At which strain along [0001] under uniaxial stress does the transverse strain of Li4Fe3CoO8 (R-3m) reach 0.18 %, within 0.01 %? I answer this with PBEsol calculations in Quantum ESPRESSO. Runs are available at -1, -0.5, +0.5 and +1 % and at no other setting.

I begin with +0.5 %, which yields -0.06 %. With the value too low, I look at what we know: a crystal that is stretched in one direction usually shrinks across it. This points me to -1 %, and that run gives 0.18 %. That is close enough to 0.18 %, and the search ends.